The target is a maximum zone-centre phonon frequency without LO shift of 544.8 cm⁻¹, within 10.0 cm⁻¹. The candidates are 12 crystals of space group R3m. One candidate at a time is calculated with MACE-MPA-0 in MACE 0.3.16.

The bulk modulus of every candidate is known from earlier calculations. It is listed below.

| candidate | bulk modulus (GPa) |
|---|---|
| HfV4CN4 | 251.2 |
| ZnRuAs2 | 63.5 |
| CdCuO2 | 99.8 |
| AlGaPN | 88.5 |
| In5SbAs4 | 48.2 |
| Al4NiCu2 | 105.8 |
| Al2CS | 99.6 |
| Ga5SbAs2P2 | 63.7 |
| TaNb2AlCo8 | 220.7 |
| Mg5Te4Se | 39.1 |
| HfWMoC2 | 268.6 |
| KScPBr | 36.8 |

This search draws on earlier results for crystals of space group R3m. In those, the maximum zone-centre phonon frequency without LO shift was mostly higher when the bulk modulus was higher. The next candidate is chosen accordingly. First, KScPBr is calculated. It gives 278.9 cm⁻¹. The result falls short. Next comes TaNb2AlCo8, with a higher bulk modulus of 220.7 GPa. The calculation gives 334.8 cm⁻¹. The target is higher. Hence HfWMoC2 is tried, whose bulk modulus is higher at 268.6 GPa. Its value is 592.9 cm⁻¹. The linear estimate from the last two results is a bulk modulus of roughly 259.7 GPa. HfV4CN4, with 251.2 GPa, is the closest of those left, and its result is 547.0 cm⁻¹. With this result the search is complete after four runs. This crystal is the answer.